Question: at which pressure does the lattice parameter c of HfSnPb2O6 (I4mm) reach 8.184 Å, within 0.006 Å? Calculations with AM05 in SIESTA are used to answer it. Only the settings 0, 2, 4 and 6 GPa are accessible to the calculations.

At 0 GPa, the first calculation yields 8.305 Å. So far the result is too high. It is known that pressure usually shortens the lattice parameters. The next setting is therefore 2 GPa, and it yields 8.263 Å. Fitting a straight line to the last two results puts the target near 5.8 GPa. The run is made at 6 GPa, the nearest available setting, and gives 8.188 Å. This meets the target of 8.184 Å within the tolerance, and the search is complete after three runs.